Matching a desired electronic permittivity within a set of crystals of space group C2/m that contain carbon

Here we search 11 crystals of space group C2/m that contain carbon for one with an electronic permittivity of 3.694, accepting a deviation of 0.100. The calculations, made one candidate at a time, use r2SCAN in the unnamed plane-wave code.

For each candidate, the band gap is known from earlier calculations and is shown below.

```
candidate  band gap (eV)
LaCO                3.39
Y2C3N6              2.78
MgZn2C3N6           2.89
ZnCd2C3N6           2.73
BaC2                2.44
LaCS                2.01
Na2CO3              4.84
Mg2ZnC3N6           3.45
CaC2                2.61
SrC2                2.78
ThCN                1.65
```

To choose among the candidates, we can draw on earlier results for crystals of space group C2/m that contain carbon. In these, crystals with a larger band gap mostly have a lower electronic permittivity. Our starting candidate is LaCS, whose electronic permittivity is found to be 5.866. The result lies above the target. We therefore turn to LaCO, which has a larger band gap of 3.39 eV, and obtain 4.338. Because this is too high, the next run is for Mg2ZnC3N6, a crystal with a larger band gap (3.45 eV). It yields 3.601. With this result we have found the crystal we were looking for, and no further candidates need to be examined.